The task is to find the strain along [1-100] under uniaxial stress at which the minimum direct gap of SiO2 (P3_221) reaches 7.74 eV, within 0.01 eV. This is determined by calculations with HSE06 in the unnamed plane-wave code. The input structures were relaxed with PBE prior to this work. Permitted settings for the runs: 0, +1, +2 and +3 %.

At 0 %, the calculated value is 7.81 eV. The first run used a setting at one end of the range, and its result was too high. Only settings on one side of it remain, so +1 % is run next. It gives 7.79 eV. A straight line through the last two points meets the target at about +3.5 %, so the next run is at +3 %, the nearest available setting. It gives 7.70 eV. The linear estimate is +2.1 %. The next run is therefore at +2 %, and it gives 7.75 eV. This meets the target of 7.74 eV within the tolerance, and the search stops here.